The aim is to identify the strain along [100] under uniaxial stress for which the minimum direct gap of MgZnO2 (Pmc2_1) equals 2.68 eV to within 0.01 eV. This is addressed by calculations with VASP at the PBE+D3(BJ)+U level. All calculations were performed on structures previously relaxed with PBEsol. The settings accessible to the calculations are restricted to -2, -1, 0, +1 and +2 %.

Starting at 0 %, the calculation yields 2.63 eV.

A second run is required because the first value lies below the target and a single point does not indicate the direction. At −1 %, 2.65 eV is obtained.

A straight line through the last two results reaches the target at about −2.5 %. The nearest available setting, −2 %, gives 2.68 eV.

The target value, 2.68 eV, is thus reached within the tolerance, and the search was stopped.

A complete list of the runs, arranged in the sequence in which they were carried out, is given in the table below.

```
strain (%)  minimum direct gap (eV)
0                              2.63
−1                             2.65
−2                             2.68
```